### Finding the biaxial strain in the (110) plane that gives AlAgTe2 (I-42d) the density I want

The question is at which biaxial strain in the (110) plane the density of AlAgTe2 (I-42d) reaches 5.31 g/cm³, within 0.01 g/cm³, and AM05 calculations in VASP are used to find it. The choice is restricted to -1.6, -0.8, 0, +0.8 and +1.6 %, since those are the only settings at which runs can be made.

The first run, at 0 %, gives 5.36 g/cm³. Because stretching a crystal usually lowers its density, a result that is too high points toward +1.6 %. Running that setting gives 5.26 g/cm³.

A straight line through the last two runs reaches the target at about +0.80 %. The nearest available setting is +0.8 %, which gives 5.31 g/cm³. That is within the tolerance of the target, so the search stops here.